## A volume per atom to order: choosing from crystals of three elements

The task: find among 13 crystals of three elements one whose volume per atom is 9.6 Å³, within 0.3 Å³. I worked through the candidates one at a time with rigid-ion Morse in LAMMPS 22 Jul 2025. I started from the known mean atomic mass of each candidate:

```
candidate         mean atomic mass (u)
Ge2SnO6 (C2/c)                    40.0
Ba3GeO5 (I4/mcm)                  62.7
Ca2Ge3O8 (C2/m)                   32.8
ZnCr2O4 (spinel)                  33.3
Zn2SnO4 (Pbam)                    44.8
Mg4ZnO5 (I4/mmm)                  24.3
Zn2SiO4 (I4/mmm)                  31.8
SnSiO4 (Pmn2_1)                   35.1
Li8TiO6 (R-3)                     13.3
Ti3GeO8 (Cmmm)                    28.7
TiSnO4 (I-4m2)                    38.4
TiSnO4 (P6_3mc)                   38.4
Zn2GeO4 (spinel)                  38.2
```

For crystals of three elements, earlier results show a clear tendency: a higher mean atomic mass mostly comes with a larger volume per atom. I let this guide the choice. I began with Ge2SnO6 and got 13.7 Å³. That is too high, so next comes a crystal with a lower mean atomic mass: Ti3GeO8, with 28.7 u. It gives 10.2 Å³. The linear estimate from the last two results is a mean atomic mass of about 26.8 u. Mg4ZnO5, with 24.3 u, is nearest among those left and gives 9.4 Å³. That value is what I was looking for, so the search ends with this crystal.